In this search, the setting that changes is the biaxial strain in the (001) plane, and the goal is a minimum direct gap of 0.182 eV for Si2Ge3Sn (I-4m2), within 0.006 eV. All runs use PBE in CP2K. The calculations can only be carried out at a fixed set of settings, namely -1.5, -0.75, 0 and +0.75 %.

We begin at 0 %, which gives 0.225 eV.

Since the result lies above the target and one run says nothing about the trend, a second run follows at -0.75 %. The result is 0.268 eV.

A linear estimate from the last two runs puts the target near +0.75 %. The nearest setting we can use is +0.75 %, and it yields 0.180 eV.

With this, the target of 0.182 eV is met within the tolerance, and no further runs are needed.